The aim was to find the biaxial strain in the (110) plane for which BaZrO3 (cubic perovskite) has a band gap of 2.985 eV, to a tolerance of 0.010 eV. Calculations were carried out with PBE in VASP 6.6.1. Runs are available at 0, +0.8, +1.6 and +2.4 % and at no other settings.

An initial calculation at 0 % returned 3.170 eV.

An extreme setting was used for the first run, and its value exceeded the target. The remaining candidates therefore all lay to one side of it. Moving to +1.6 % gave 2.989 eV. With this value inside the tolerance, the search was concluded.